The question is at which pressure the band gap of CdSnO2 (P4mm) comes to 0.44 eV to within 0.02 eV. It is answered by calculations with PBE+D3(BJ)+SOC in VASP 6.6.1. No relaxation was performed at this stage. The structures had already been relaxed with PBE+D3(BJ). No setting other than 0, 1.5, 3 and 4.5 GPa can be used in the runs.

Run 1, at 0 GPa, gives 0.59 eV.

The first run used an end setting of the range and its result was too high, so only settings on one side remain. The next is 3 GPa, which gives 0.33 eV.

The last two runs, joined by a straight line, place the target at about 1.7 GPa. At 1.5 GPa, the nearest setting available, the result is 0.43 eV.

That lies within the tolerance, and no further runs are needed.